## Finding the biaxial strain in the (001) plane at which KLaSn2O6 (P4/mmm) has the wanted band gap

The question for KLaSn2O6 (P4/mmm) is at which biaxial strain in the (001) plane its band gap reaches 0.914 eV, within 0.010 eV. We answer it with PBE calculations in SIESTA. The calculations can be done at 0, +0.5, +1 and +1.5 % and at no other settings.

At +1.5 %, the starting point, the result is 0.683 eV. The first run already used the setting at the end of the range, and its value came out too low. Only settings on one side remain, so the next run used +1 %, which gave 0.755 eV.

A straight line through the last two runs reaches the target at about -0.10 %. The nearest setting available is 0 %, and it gives 0.909 eV. This lies close enough to the target value of 0.914 eV, so no further runs are needed.

For reference, all of these runs are collected in the following table in the order they were carried out.

```json
[
  {"strain (%)": 1.5, "band gap (eV)": 0.683},
  {"strain (%)": 1, "band gap (eV)": 0.755},
  {"strain (%)": 0, "band gap (eV)": 0.909}
]
```